The question is at what biaxial strain in the (11-20) plane the volume per atom of MnZn4S5 (P3m1) reaches 20.27 Å³, to within 0.03 Å³. It is answered by calculations with PBE in VASP 6.6.1. We can run at -2.4, -1.6, -0.8 and 0 % and at no other settings.

At 0 % the calculation returns 20.61 Å³. Current result too high. Physically, stretching a crystal usually gives it more volume. That points towards -0.8 %, which returns 20.43 Å³.

Drawing a straight line through the last two points puts the target near -1.51 %. We run the nearest available setting, -1.6 %, and get 20.25 Å³. That is near enough to 20.27 Å³. Search finished after three runs.